# Sr2MgTeO6 (P4/mmm): mean nearest-neighbour distance against pressure

Target: mean nearest-neighbour distance of Sr2MgTeO6 (P4/mmm) at 2.0668 Å ± 0.0010 Å. Variable: pressure. Method SevenNet-0, program SevenNet. Runs are available only at 0, 2, 4 and 6 GPa.

First run at 2 GPa gives 2.0787 Å.

The result is too high, and pressure usually brings the atoms closer together. That points to 4 GPa, which was run next and gives 2.0711 Å.

From a linear fit to the last two runs, target near 5.1 GPa. Closest setting 6 GPa gives 2.0638 Å.

The two neighbouring settings 4 GPa and 6 GPa bracket the target of 2.0668 Å, yet both results are outside the tolerance, so the search stops here. Nearest result: 2.0638 Å, for 6 GPa. Linear estimate of where the target would be reached: 5.2 GPa.